At which strain along [010] under uniaxial stress does the transverse strain of HfVO4 (P2_1/c) equal -0.27 %, within 0.06 %? Calculations with MACE-MPA-0 in MACE settle it. Settings are fixed in advance. They are -1.6, -0.8, +0.8 and +1.6 %, and runs are possible at these only.

The opening run uses +1.6 %. It yields -0.59 %.

So far the result is too low. Since a crystal that is stretched in one direction usually shrinks across it, the search moves to -0.8 %. That run gives 0.29 %.

A straight line through the last two runs reaches the target at about +0.73 %. The nearest available setting is +0.8 %. It gives -0.30 %.

This is within the tolerance. The search ends.